### Screening crystals of space group P4/mmm that contain palladium for a target longitudinal speed of sound

Task: find which of 9 crystals of space group P4/mmm that contain palladium has a longitudinal speed of sound of 4.916 km/s, within 0.010 km/s. The longitudinal speed of sound is calculated for one candidate at a time with EAM in LAMMPS.

The table lists the volume per atom for each candidate, taken from earlier calculations.

```
candidate  volume per atom (Å³)
Ni3Pd                    12.014
Fe8Co7Pd                 11.582
Fe5Pd4Pt                 13.242
Ag6AuPd                  16.582
Co6PdPt                  12.065
ZrCu2Pd                  14.912
Fe7Pd6Pt                 13.277
PdPt                     14.746
FeAgPd6                  14.600
```

For crystals of space group P4/mmm that contain palladium, the longitudinal speed of sound is mostly lower where the volume per atom is larger, according to earlier results. The next candidate is chosen on this basis.

1. Starting with Co6PdPt, the result is 4.828 km/s.
2. Next, with a smaller volume per atom: Fe8Co7Pd (11.582 Å³), giving 5.574 km/s.
3. The last two results give a linear estimate of about 12.008 Å³ for the volume per atom, so Ni3Pd, at 12.014 Å³, is next. It gives 4.909 km/s.

The search stops here, since this crystal matches 4.916 km/s.